Control of maximum zone-centre phonon frequency without LO shift in CdBr2 (single layer) by biaxial strain in its plane

We seek the biaxial strain in its plane for which the calculated maximum zone-centre phonon frequency without LO shift of CdBr2 (single layer) equals 181.7 cm⁻¹ within 0.5 cm⁻¹. All runs use PBEsol in the unnamed plane-wave code. Calculations are available only at the following settings: -0.75, 0, +0.75 and +1.5 %.

At 0 %, the starting point, the result is 178.3 cm⁻¹.

The result falls short of the target, but from one run alone the direction of change is unknown. A second run at -0.75 % gives 181.8 cm⁻¹.

The result lies within the tolerance of the target value, and the search stops after two runs.